For AlF3 (ReO3 type), we search for the share of Al replaced by Ga that yields a lattice parameter a of 3.63 Å within 0.01 Å, running PBEsol calculations in GPAW. We restrict the runs to 0, 25, 50, 75 and 100 %, and no intermediate settings are computed.

At 75 %, the first calculation yields 3.78 Å.
We need a second point to find the direction, as the result is too high. At 50 %, the calculation yields 3.73 Å.
Still short of the target after a step in the right direction, the search proceeds to 0 % and finds 3.63 Å.
With this result inside the tolerance, the search concludes.